Tuning the in-plane stress of Mg2Zn3CdSe6 (P3m1) by biaxial strain in the (11-20) plane

At which biaxial strain in the (11-20) plane does Mg2Zn3CdSe6 (P3m1) have an in-plane stress of 0.604 GPa, within 0.090 GPa? This is determined with WC calculations in SIESTA. Permitted settings for the runs are -1, -0.5, +0.5 and +1 %. Intermediate values are not available.

The search begins at -0.5 %, with a result of -0.400 GPa. More stretching needs more tensile stress. As the value is too low, +1 % is the next setting to try. It gives 0.836 GPa.

A straight-line estimate gives about +0.72 %. The nearest setting, +0.5 %, yields 0.407 GPa. Look at +0.5 % and +1 %. No other setting lies between them. The target of 0.604 GPa falls between their results. But both results miss the tolerance. So the search ends with +0.5 % as the closest, at 0.407 GPa. Drawing a straight line between the two results gives about +0.73 %.